Runs with vdW-DF-C09 in SIESTA are used to find the strain along [0001] under uniaxial stress at which NiPt (WC type) reaches a density of 15.73 g/cm³. A deviation of up to 0.02 g/cm³ is accepted. Calculations are available only at 0, +1.2, +2.4 and +3.6 %.

The first run is at 0 %. It gives 16.04 g/cm³. A result that is too high calls for a change of setting. The change is chosen because stretching a crystal usually lowers its density. +1.2 % is taken next. It yields 15.95 g/cm³. A straight line through the last two runs reaches the target at about +4.1 %. The nearest available setting is +3.6 %. It gives 15.73 g/cm³. The result matches the target of 15.73 g/cm³ within the tolerance. No further run is needed.